Which of 12 crystals of space group Pm-3n has a density of 10.224 g/cm³, within 0.200 g/cm³? The density is calculated one candidate at a time with PBEsol in SIESTA.

The mean atomic mass of each candidate is already known. It is listed below.

| candidate | mean atomic mass (u) |
|---|---|
| Nb3Au | 118.92 |
| Nb3Al | 76.43 |
| Nb3Pt | 118.45 |
| Nb3Sn | 99.36 |
| Re3Si | 146.68 |
| Mn3Ge | 59.36 |
| Mo | 95.95 |
| GaMo3 | 89.39 |
| V3Si | 45.23 |
| V | 50.94 |
| MgO | 20.15 |
| Mo3Ge | 90.12 |

In earlier results for crystals of space group Pm-3n, mean atomic mass and density mostly rise together. We pick candidates with this in mind.

The first candidate is Nb3Pt. Its density comes out at 11.612 g/cm³. The value is above the target, so we pick a lower mean atomic mass. Mo has 95.95 u and gives 10.166 g/cm³. This is the crystal sought. The search ends after two runs.